With PBEsol in VASP 6.6.1, the elastic constant C13 of 11 crystals of space group P4/nmm is calculated in turn to find one within 5 GPa of 20 GPa.

Earlier calculations give the volume per atom of each candidate:

```
candidate  volume per atom (Å³)
RbMgBi                    35.08
RbLiS                     22.86
ZrPtGe2                   16.96
HfNbN                     13.72
LaGaRu                    22.07
KLiTe                     29.12
ZrCuPb2                   21.16
HfTiC2                    11.15
ZrTiGe                    17.94
CsMgSb                    35.45
NiIrGe                    13.05
```

Earlier results for crystals of space group P4/nmm show that those with a larger volume per atom mostly have lower values of elastic constant C13. This guides the choice.

1. The first result, for ZrCuPb2, is 66 GPa.
2. This is more than the target, which points toward a larger volume per atom. KLiTe, with 29.12 Å³, gives 14 GPa.
3. The value is too low, so RbLiS is tried next for its smaller volume per atom of 22.86 Å³. It gives 18 GPa.

The search therefore ends here with the crystal sought.